Search among crystals that contain titanium by shear modulus

Which of 12 crystals that contain titanium has a shear modulus of 40.2 GPa, within 6.0 GPa, is determined by calculating the shear modulus for one candidate at a time with PBEsol in Quantum ESPRESSO. For each candidate, the volume per atom has been obtained in earlier calculations. The values are as follows.

| candidate | structure | volume per atom (Å³) |
|---|---|---|
| TiVRu2 | Heusler | 13.6 |
| TiAl2 | fluorite | 19.3 |
| Ba2ZrTiO6 | P4mm | 13.8 |
| TiZn | CsCl type | 14.8 |
| MgTiIn2N4 | P-6m2 | 13.1 |
| TiSi | NiAs type | 16.4 |
| HfTiC2 | P4/mmm | 11.2 |
| TiSiO4 | I-4m2 | 10.0 |
| Ti3AlGe | Pm-3m | 19.8 |
| MgTiB4 | Pmmm | 8.8 |
| SrTiAl2O6 | P4/mmm | 9.8 |
| Ti2NbCN2 | I4mm | 9.9 |

For crystals that contain titanium, earlier results indicate that the shear modulus is mostly lower where the volume per atom is larger. Candidates are chosen accordingly.

1. A value of 50.5 GPa is calculated for the first candidate, MgTiIn2N4.
2. As the last value lies above the target, TiVRu2, with a larger volume per atom of 13.6 Å³, follows. It yields 106.2 GPa.
3. For TiVRu2, the result departs from the target, against the expected tendency. This shows that more than the volume per atom is involved. The search proceeds. A larger volume per atom is sought because the last value is too high. The candidate TiSi (16.4 Å³) is taken and gives 38.9 GPa.

The target of 40.2 GPa is met, so this is the crystal that was looked for.